The aim was to identify, among 14 crystals of three elements, a crystal whose elastic constant C33 is 319 GPa to within 10 GPa, with each candidate calculated in turn by PET-OMat-S in UPET. The mean nearest-neighbour distance of each candidate is known from earlier calculations and is listed in the following table.

| candidate | mean nearest-neighbour distance (Å) |
|---|---|
| LaGa3Rh (I4mm) | 2.631 |
| LaAuSb2 (P4/nmm) | 3.060 |
| Ga6PN5 (P3m1) | 2.000 |
| Cu2RhIr (P3m1) | 2.605 |
| FeCo3Pt2 (P3m1) | 2.526 |
| In2CS (P3m1) | 2.301 |
| CsRb2Ga9 (I-4m2) | 2.870 |
| CdAuSn2 (P-3m1) | 2.871 |
| SrEuGe4 (I-4m2) | 2.756 |
| Al2Ni7Si2 (P-6m2) | 2.340 |
| Ni3RuSi4 (R3) | 2.372 |
| Ta2CuRu (P4/mmm) | 2.707 |
| Zr2TaN3 (I4/mmm) | 2.241 |
| Be2Cd3S5 (R3m) | 2.290 |

Among crystals of three elements, a larger mean nearest-neighbour distance has mostly gone with a lower elastic constant C33 in earlier results, and the choice of candidates is guided by this. The search starts with Ta2CuRu, which yields an elastic constant C33 of 233 GPa. Since the result falls short of the target, we moved to a smaller mean nearest-neighbour distance and calculated FeCo3Pt2 (2.526 Å), obtaining 307 GPa. As the result is too low, Ni3RuSi4 was taken next because of its smaller mean nearest-neighbour distance, 2.372 Å, and it gives 324 GPa. This matches the target of 319 GPa within the tolerance, so this crystal is the one in question.